At which biaxial strain in the (001) plane does the strain normal to the plane of FeCoNi (Amm2) reach 3.045 %, within 0.300 %? We answer this with calculations using PBEsol in VASP. The available settings are -3, -1.5, +1.5 and +3 %. Values between them cannot be run.

We start at -1.5 %. The result is 1.540 %. At this point the result is too low. It is known that a crystal that is stretched in a plane usually gets thinner across it. Applying this, the next setting is -3 %, and the run gives 3.000 %. This is within the tolerance, so the search ends.